Which of 9 silicon vacancies has a defect formation energy of 2.40 eV, within 0.06 eV? The defect formation energy is calculated for one candidate at a time, with SevenNet-0 in SevenNet.

The outward shift of the neighbours of every candidate is known from earlier calculations. It is listed in the following table.

<table>
<tr><th>candidate</th><th>crystal structure</th><th>defect</th><th>mean outward shift of neighbours (Å)</th></tr>
<tr><td>Si3H</td><td>–</td><td>Si vacancy (site 3 of 3), sheet, cell of 31 atoms</td><td>-0.30</td></tr>
<tr><td>TiSi2</td><td>Fddd</td><td>Si vacancy, cell of 35 atoms</td><td>-0.02</td></tr>
<tr><td>Ti2NbSi2</td><td>P4/mbm</td><td>Si vacancy, cell of 29 atoms</td><td>-0.02</td></tr>
<tr><td>Ni8Si3Ge</td><td>Pm</td><td>Si vacancy (site 3 of 3), cell of 23 atoms</td><td>0.00</td></tr>
<tr><td>Si3Ge</td><td>R3</td><td>Si vacancy (site 3 of 5), cell of 23 atoms</td><td>-0.20</td></tr>
<tr><td>Si4Ge7Sn</td><td>P3m1</td><td>Si vacancy (site 4 of 4), cell of 35 atoms</td><td>-0.25</td></tr>
<tr><td>Si3Ge7</td><td>R3m</td><td>Si vacancy (site 3 of 3), cell of 39 atoms</td><td>-0.55</td></tr>
<tr><td>Si3Ge5Sn2</td><td>Imm2</td><td>Si vacancy (site 1 of 2), cell of 29 atoms</td><td>-0.32</td></tr>
<tr><td>FeSi</td><td>P2_13</td><td>Si vacancy, cell of 31 atoms</td><td>-0.03</td></tr>
</table>

For silicon vacancies, earlier results link a larger outward shift of the neighbours with a higher defect formation energy in most cases. The choice of the next candidate followed this rule.

The search begins with the Si vacancy in FeSi, which gives 2.53 eV.

The result is above the target. So the next candidate has a smaller outward shift of the neighbours: the Si vacancy in Si3Ge, at -0.20 Å. It gives 2.37 eV.

This crystal is therefore the one sought.